Picking one of the crystals of three elements by its density

The aim is to find, among 12 crystals of three elements, one with a density of 2.0 g/cm³, to within 0.3 g/cm³. Candidates are calculated one after another with r2SCAN, using VASP. The mean atomic mass of each candidate is already known and is listed below.

<table>
<tr><th>candidate</th><th>structure</th><th>mean atomic mass (u)</th></tr>
<tr><td>Ga3SbN2</td><td>R3</td><td>60</td></tr>
<tr><td>Sc2Ag2Sn</td><td>P4/mbm</td><td>85</td></tr>
<tr><td>BaPbO3</td><td>I4/mcm</td><td>79</td></tr>
<tr><td>TaAsP</td><td>C2/m</td><td>96</td></tr>
<tr><td>NbVSi2</td><td>R-3m</td><td>50</td></tr>
<tr><td>Li6CO</td><td>P-6m2</td><td>9</td></tr>
<tr><td>Ga2TeS</td><td>P4/mmm</td><td>75</td></tr>
<tr><td>ScAuGe</td><td>half-Heusler</td><td>105</td></tr>
<tr><td>Cd3Se2S</td><td>R3</td><td>88</td></tr>
<tr><td>Au4NF</td><td>I-4m2</td><td>137</td></tr>
<tr><td>BaAu2O4</td><td>I4_1/a</td><td>85</td></tr>
<tr><td>TiSiO4</td><td>Cmc2_1</td><td>23</td></tr>
</table>

To choose among the candidates, we use what earlier results show for crystals of three elements: a higher mean atomic mass mostly comes with a higher density. Candidate 1 is BaAu2O4. The calculation gives 9.2 g/cm³. Above the target. Next is Li6CO, with a mean atomic mass of 9 u, which is lower. The calculation gives 1.5 g/cm³. From the last two results, a straight line meets the target at a mean atomic mass of roughly 14 u. Among those left, TiSiO4 is nearest with 23 u, and its result is 1.9 g/cm³. So this crystal meets the target 2.0 g/cm³, and no further candidates need to be checked.